On the pressure required for a prescribed volume per atom of TaS2 (R-3m)

We determine the pressure at which the volume per atom of TaS2 (R-3m) reaches 17.5 Å³ to within 0.1 Å³, using vdW-DF-cx calculations performed with SIESTA 5.4.2. Runs could be performed exclusively at 0, 2, 4 and 6 GPa, and no intermediate settings were considered.

We begin at 0 GPa, which gives 19.0 Å³. The value obtained so far is too high. Since pressure lowers the volume per atom, the next run used 4 GPa, which gave 17.9 Å³.

From a linear estimate through the last two points, the target is expected near 5.5 GPa. We therefore run at 6 GPa, the closest available setting, and obtain 17.5 Å³. The value thus meets the target of 17.5 Å³ within the stated tolerance, and the search ends here after three runs.